### Searching crystals that contain tungsten for a chosen longitudinal speed of sound

This search goes through 12 crystals that contain tungsten to find one with a longitudinal speed of sound of 5.002 km/s, within 0.070 km/s. Candidates are calculated one by one with PET-OMat-S, using UPET. The following table shows each candidate with its known mean atomic mass.

```
candidate    structure  mean atomic mass (u)
CoW2Si           F-43m                 113.7
Ru3W        Cu3Au type                 121.8
TiV2WO8             P2                  38.5
PtWMo2          P4/mmm                 142.7
NbW4              C2/m                 165.7
Fe7Ni2W           Amm2                  69.2
Sr2PdWO6         Fm-3m                  56.1
TiRu2W          P4/mmm                 108.5
Ti3Al2W3C4        P3m1                  66.4
NbNiWSi6          I4mm                  56.0
CoIr3W2           R-3m                 167.2
W2SiGeO8          Cmm2                  49.7
```

For crystals that contain tungsten, earlier results give a useful rule: when the mean atomic mass is higher, the longitudinal speed of sound is mostly lower. The choice below follows this rule.

First, NbNiWSi6 is calculated. The result is a longitudinal speed of sound of 6.446 km/s. Too high. Following the rule of thumb, we pick PtWMo2, with a higher mean atomic mass of 142.7 u. The result is 5.038 km/s. The result lies within the tolerance around the target, which makes this crystal the answer to the search.